### Finding the pressure that gives MgCdSn2O6 (R3) a target density

The task is to find the pressure that puts the density of MgCdSn2O6 (R3) at 6.314 g/cm³, with a tolerance of 0.040 g/cm³. We calculate with PBE, using VASP 6.6.1. The available settings are 0, 4, 8 and 16 GPa. There are no runs at any other setting.

At 4 GPa, the result is 6.390 g/cm³. We know that pressure raises the density. With the current value too high, that points to 0 GPa, and the run there gives 6.205 g/cm³. 0 GPa and 4 GPa are neighbouring settings, and the target of 6.314 g/cm³ lies between their results. Neither result is within the tolerance, so no setting qualifies. The closest is 4 GPa, at 6.390 g/cm³. A straight line between the two results reaches 6.314 g/cm³ at about 2.4 GPa.